Which of 12 crystals of space group R3 that contain antimony has a volume per atom of 26.5 Å³, within 0.6 Å³? The volume per atom is calculated for one candidate at a time. The calculations use SevenNet-l3i5 in SevenNet.

The mean atomic mass is already available for all candidates. The table gives it.

| candidate | mean atomic mass (u) |
|---|---|
| Na2Sb2S3O3 | 43.4 |
| Li2NbSbS6 | 42.1 |
| MnFeSb2O6 | 45.0 |
| Li2NbSbO6 | 32.5 |
| Fe2RuSbO6 | 43.1 |
| PbSb2O6 | 60.7 |
| MgTiSb2S6 | 50.8 |
| GeSb2O6 | 45.8 |
| AlIn6Sb7 | 112.0 |
| Li2SbAsO6 | 30.7 |
| Fe2BiSbO6 | 53.8 |
| SnSb2O6 | 50.9 |

Earlier results for crystals of space group R3 that contain antimony show a trend. Those with a higher mean atomic mass mostly have a larger volume per atom. This guides the choice.

The search begins with Fe2RuSbO6. The volume per atom is 11.4 Å³. This lies below the target. A higher mean atomic mass should help. PbSb2O6 is taken next, with a mean atomic mass of 60.7 u. The result is 15.2 Å³. A linear estimate from the last two results gives a mean atomic mass of about 113.0 u. AlIn6Sb7 is nearest among those left. Its mean atomic mass is 112.0 u, and it gives 35.6 Å³. Consider where the search now stands. Judging by the results and the search rule, the wanted mean atomic mass lies between 60.7 u and 112.0 u. Every candidate still untried falls outside this interval. The best result so far is that of AlIn6Sb7. It reached 35.6 Å³. The search therefore closes without a match.